We look for the share of Zn replaced by Cd at which MgZn2O3 (Cm) has a band gap of 1.28 eV, within 0.10 eV, using LDA calculations in VASP. Calculations are available only at the following settings: 0, 25, 50, 75 and 100 %.

We start at 75 % and obtain 0.60 eV.

The value is below the target, but the direction is not yet known, so we try 100 %. This gives 0.41 eV.

The last step went the wrong way, so 50 %, on the other side, comes next. It gives 0.78 eV.

The last step went the right way but not far enough, so 0 % comes next. It gives 1.48 eV.

The last two runs, joined by a straight line, point to about 14 %. The run at 25 %, the nearest setting, gives 1.00 eV.

The search ends without a match. Settings 0 % and 25 % are neighbours, and their results enclose the target of 1.28 eV, yet both miss the tolerance. Closest is 0 % at 1.48 eV. Linear interpolation places the target near 10 %.